We seek the biaxial strain in the (001) plane at which Cs2CrCl4 (I4/mmm) has a volume per atom of 30.717 Å³ (tolerance 0.060 Å³). The volume per atom is calculated with PBEsol, using VASP. Only -1, 0, +1 and +2 % may be used as settings for the runs.

We start at 0 % and obtain 29.809 Å³. The value so far is too low. Since stretching a crystal usually gives it more volume, the next setting to try is +1 %, which gives 30.241 Å³. A straight line through the last two runs reaches the target at about +2.1 %. The nearest available setting is +2 %, which gives 30.679 Å³. This is within the tolerance of the target, so the search ends here.